To find which of 15 crystals that contain lead came to a volume per atom of 15.00 Å³, within 0.80 Å³, candidates were calculated singly in the unnamed plane-wave code with r2SCAN.

Each candidate's mean atomic mass had been known before the search and is given here.

| candidate | mean atomic mass (u) |
|---|---|
| PbSeS (P4/mbm) | 106.08 |
| ZrPb2 (Cmcm) | 168.54 |
| La4InSnPb4 (P4/m) | 161.80 |
| Al2PbO4 (Ama2) | 46.45 |
| Si4PbC5 (I-4m2) | 37.96 |
| Pb2TeSe (P4/mmm) | 155.24 |
| Si5GeSnPb (Cm) | 67.37 |
| Ba2Ti3PbO9 (P-3m1) | 51.30 |
| ZnPbSe2 (I4/mcm) | 107.63 |
| AgSiPb (P6_3/mmc) | 114.38 |
| GePb4C3 (P3m1) | 117.18 |
| SiGeSnPbO8 (Imm2) | 46.22 |
| BaZr2PbO6 (I-42m) | 62.30 |
| ZrTi2Pb3O9 (Pmm2) | 63.50 |
| ZnPbTe2 (I4/mcm) | 131.94 |

The choice of candidates followed earlier results for crystals that contain lead, in which a higher mean atomic mass mostly came with a larger volume per atom. First, PbSeS was taken, giving a volume per atom of 25.56 Å³. To bring the value down, Si4PbC5 was calculated next, its mean atomic mass being 37.96 u and thus lower. The result was 11.66 Å³. Drawing a straight line through the previous two results pointed to a mean atomic mass of about 54.33 u. Among those left, Ba2Ti3PbO9 (51.30 u) was closest. Its result was 12.56 Å³. To raise the value, Si5GeSnPb was calculated next, its mean atomic mass being 67.37 u and thus higher. The result was 24.19 Å³. A straight line through the last two results put the target at a mean atomic mass of about 54.67 u. Of the remaining candidates, BaZr2PbO6 came nearest, at 62.30 u, and it gave 14.50 Å³. With this result the crystal sought was found, and no further candidates were calculated.